**The volume per atom of crystals of 5 elements: finding a suitable crystal**

In this exercise, the volume per atom of 12 crystals of 5 elements is calculated candidate by candidate with r2SCAN in VASP, until one is found at 29.30 Å³ within 0.70 Å³.

The table below gives the mean atomic mass of every candidate, which is known beforehand.

| candidate | structure | mean atomic mass (u) |
|---|---|---|
| CsRbAgAsCl6 | F-43m | 61 |
| Ga6In2SbAsP6 | P1 | 64 |
| Al2Ga2Sb2AsP | Pm | 68 |
| ZrHfTi2Mo2N6 | Pm | 53 |
| BaNaSnBiO6 | F-43m | 58 |
| Ba4Y2ScGaSe10 | Cm | 91 |
| Sc2Al3InCu3O12 | Cm | 32 |
| Nb3Co3Si2GeSn | Pm | 70 |
| Al8SiCS2N4 | Amm2 | 24 |
| CsRbPdBrCl5 | Imm2 | 65 |
| Sr2Ti2Sb2OF2 | I4/mmm | 63 |
| Cd2Ge2Te2SeS | Pmm2 | 92 |

Since earlier results for crystals of 5 elements show that a higher mean atomic mass mostly accompanies a larger volume per atom, we let the mean atomic mass guide the choice.

For Al8SiCS2N4, the first candidate, the volume per atom is found to be 13.76 Å³. Since the value is too low, the next candidate should have a higher mean atomic mass. We choose CsRbPdBrCl5 (65 u), which gives 29.62 Å³. The result matches the target of 29.30 Å³ within the tolerance, so this is the crystal we were looking for.